In this part I wanted to find out at which share of Ta replaced by W the volume per atom of TaB2 (P6/mmm) reaches 9.13 Å³, within 0.02 Å³. To answer this I ran calculations with MACE-MPA-0 in MACE. My calculations are limited to the settings 0, 33.3, 66.7 and 100 %.

I started at 0 % and got 9.22 Å³. I began with the extreme setting, but the value it gave was too high. All remaining settings lay on one side of it. With 66.7 % I obtained 8.89 Å³. From a linear estimate based on the last two runs, the target should be at about 18 %. I ran the closest available setting, 33.3 %, and got 9.12 Å³. The result is within the tolerance, which ended the search after three runs.